# Strain along [110] under uniaxial stress as a control on the volume per atom of MoSi2 (I4/mmm)

For MoSi2 (I4/mmm), we search for the strain along [110] under uniaxial stress that yields a volume per atom of 13.199 Å³ within 0.010 Å³, running PET-OMAD-S calculations in UPET. Only the settings -0.8, 0, +0.8 and +1.6 % enter the calculations, so the answer must come from among them.

Starting at 0 %, we find 13.276 Å³. The search now has a value that is too high. Because stretching a crystal usually gives it more volume, it turns to −0.8 %, and this run produces 13.201 Å³. With this result inside the tolerance, the search concludes.